At which pressure does the density of CdPbS2 (P3m1) come to 5.378 g/cm³, within 0.010 g/cm³? This is determined with PBE in ABINIT. Calculations are available for 0, 0.5, 1, 1.5 and 2 GPa only.

A first run at 0 GPa gives 5.188 g/cm³. It is known that pressure raises the density. As the current value is too low, 1 GPa is run next and gives 5.318 g/cm³. From the last two runs, a straight line suggests about 1.46 GPa. The closest setting available is 1.5 GPa, which yields 5.380 g/cm³. This is within the tolerance, and the search is ended.